Which biaxial strain in the (0001) plane gives the target mean nearest-neighbour distance in Mg3Sb2 (P-3m1)

Aim: find the biaxial strain in the (0001) plane at which Mg3Sb2 (P-3m1) has a mean nearest-neighbour distance of 2.8779 Å, within 0.0040 Å. Method: SevenNet-l3i5+D3(BJ), run in SevenNet. Runs are possible only at -3, -1.5, 0, +1.5 and +3 %.

At 0 %, the first calculation gives 2.8584 Å. +3 % is tried next because the value so far is too low and stretching a crystal usually moves its atoms apart. The result is 2.9015 Å. A straight line through the last two runs reaches the target at about +1.4 %. The nearest available setting, +1.5 %, gives 2.8801 Å. The result is within the tolerance. The search is complete after three runs.